The aim is to find, among 8 crystals that contain nitrogen, a crystal whose elastic constant C33 is within 4 GPa of 378 GPa. Each candidate is calculated in turn with PW91 in GPAW.

The table lists the volume per atom of each candidate from previous calculations.

| candidate | structure | volume per atom (Å³) |
|---|---|---|
| ScInN2 | P4/mmm | 12.22 |
| YAlN2 | P4/mmm | 12.18 |
| AlN | wurtzite | 10.67 |
| ScAlN2 | P4/mmm | 10.13 |
| ScGaN2 | P4/mmm | 10.75 |
| InN | wurtzite | 15.94 |
| BN | wurtzite | 5.95 |
| GaN | wurtzite | 12.11 |

The choice uses the trend found earlier for crystals that contain nitrogen: a larger volume per atom mostly comes with a lower elastic constant C33.

For the first candidate, AlN, the elastic constant C33 is 358 GPa. A smaller volume per atom should raise the result, so ScAlN2 (10.13 Å³) is calculated next, giving 376 GPa. This result is within tolerance of the target, so this is the crystal sought.